**Finding the biaxial strain in its plane that gives PtSn2Se5S (single layer) a chosen mean nearest-neighbour distance**

The question here is which biaxial strain in its plane brings the mean nearest-neighbour distance of PtSn2Se5S (single layer) to 2.596 Å within 0.002 Å. It is answered with PET-MAD-S 1.6+D3(BJ) calculations in UPET 0.3.1. The choice is limited to 0, +1.5, +3 and +4.5 %, because runs were possible only at these settings.

Starting at 0 % gives a value of 2.565 Å.

Up to this point the value was too low. It is known that stretching a crystal usually moves its atoms apart, so the search moved to +3 % and obtained 2.595 Å.

This meets the target within the tolerance, which ended the search.